Which of 11 crystals that contain tungsten has a shear modulus of 22.86 GPa, within 0.40 GPa? The shear modulus is calculated with rVV10 in VASP, one candidate at a time.

The table gives the volume per atom of every candidate from earlier calculations.

```json
[
  {"candidate": "WSe2", "structure": "P6_3/mmc", "volume per atom (Å³)": 21.52},
  {"candidate": "WMoTe4", "structure": "P-6m2", "volume per atom (Å³)": 26.76},
  {"candidate": "NbWTe4", "structure": "P-6m2", "volume per atom (Å³)": 27.50},
  {"candidate": "WMoSe2S2", "structure": "P3m1", "volume per atom (Å³)": 19.96},
  {"candidate": "WMoSe2S2", "structure": "P-6m2", "volume per atom (Å³)": 19.96},
  {"candidate": "WTe2", "structure": "R3m", "volume per atom (Å³)": 26.96},
  {"candidate": "NbWS4", "structure": "P-6m2", "volume per atom (Å³)": 19.28},
  {"candidate": "WTe2", "structure": "P6_3/mmc", "volume per atom (Å³)": 26.82},
  {"candidate": "WTeSe", "structure": "P6_3mc", "volume per atom (Å³)": 23.99},
  {"candidate": "WMoS4", "structure": "P-6m2", "volume per atom (Å³)": 18.56},
  {"candidate": "WMoSe4", "structure": "P-6m2", "volume per atom (Å³)": 21.47}
]
```

Earlier results for crystals that contain tungsten show that a larger volume per atom mostly goes with a lower shear modulus. This guides the choice of candidates. The first candidate is WTeSe, with a shear modulus of 30.92 GPa. The value lies above the target, so NbWTe4 is chosen for its larger volume per atom, 27.50 Å³. It yields 23.10 GPa. The target of 22.86 GPa is met by NbWTe4, at 23.10 GPa, after two runs.